At which biaxial strain in the (001) plane does the Fermi velocity of AlRu (CsCl type) reach 5.86 ×10⁵ m/s, to within 0.01 ×10⁵ m/s? Calculations with PBEsol in VASP are used to find out. The choice of settings is limited to -3, -2, -1 and 0 %, and no further values can be calculated.

A first calculation at 0 % yields 5.70 ×10⁵ m/s.

With the first run already at an end of the range and its value too low, there was just one direction left to go. Moving that way to -2 % gave 5.81 ×10⁵ m/s.

Drawing a straight line through the last two results, we expect the target at about -2.9 %. The nearest setting we can use is -3 %. It gives 5.86 ×10⁵ m/s.

The value lies inside the tolerance, so the search finishes with three runs.